We look for the share of Se replaced by S that brings the density of Ge2SnTeSe2 (P3m1) to 5.042 g/cm³, to within 0.030 g/cm³, calculating with PBE in VASP. Only the settings 0, 33.3, 66.7, 83.3 and 100 % were available for the calculations.

The first run, at 66.7 %, gives 5.226 g/cm³. The value is above the target. With only one run we cannot tell which direction helps, so we try 33.3 % as well, which gives 5.442 g/cm³.

A straight line through the last two runs reaches the target at about 95 %. The nearest available setting is 100 %, which gives 5.043 g/cm³. Since the result now agrees with the target within the tolerance, no further runs are needed.

All of the runs described above are gathered in the table that follows, in the order they were made.

| share replaced (%) | density (g/cm³) |
|---|---|
| 66.7 | 5.226 |
| 33.3 | 5.442 |
| 100 | 5.043 |